Which strain along [111] under uniaxial stress gives Cu (fcc) a volume per atom of 11.424 Å³, within 0.009 Å³? Runs with PBEsol in the unnamed plane-wave code settle it. The available settings are 0, +1, +2 and +3 %, and no others can be run.

First run: +3 %, result 11.479 Å³.
+2 % comes next, because stretching a crystal usually gives it more volume and the value so far is too high. It gives 11.418 Å³.
That result is close enough to 11.424 Å³. The search stops after two runs.
Interpolation puts the exact value of 11.424 Å³ at about +2.10 %.